# Selection by minimum optical phonon frequency within a set of crystals that contain aluminium

This search covers 10 crystals that contain aluminium. The target is a minimum optical phonon frequency of 78.1 cm⁻¹, within 3.0 cm⁻¹. PET-OMat-S calculations in UPET 0.3.1 are run for one candidate at a time. Earlier calculations provide one bulk modulus per candidate. The table lists these values.

```
candidate           bulk modulus (GPa)
Sc2AlIn2N5 (R3m)                   187
AlIn2SbP2 (I4mm)                    56
LaYAl4Rh6 (P6/mmm)                 136
Al6SbN5 (Cm)                        98
Zr6AlSiC4 (P-6m2)                  150
Al4SbAsP2 (Cm)                      68
YAlN2 (P-3m1)                      178
Al6Pt3Ir (P3m1)                    153
Al3Co (R-3m)                       103
TiAlCoIr (Pmmm)                    188
```

Among crystals that contain aluminium, a higher bulk modulus mostly goes with a higher minimum optical phonon frequency. The search uses this rule to choose the next candidate. The first candidate is LaYAl4Rh6. Its minimum optical phonon frequency comes out as 17.7 cm⁻¹. The result falls short of the target. So we choose TiAlCoIr, whose bulk modulus is higher at 188 GPa. Its result is 138.0 cm⁻¹. The target is estimated at a bulk modulus of about 162 GPa by a straight line through the last two points, and Al6Pt3Ir, with 153 GPa, is the closest remaining choice. It gives 65.8 cm⁻¹. The value is below the target. The next candidate needs a higher bulk modulus. YAlN2 has 178 GPa and gives 76.9 cm⁻¹. This matches the target of 78.1 cm⁻¹ within the tolerance. It is the crystal that was sought.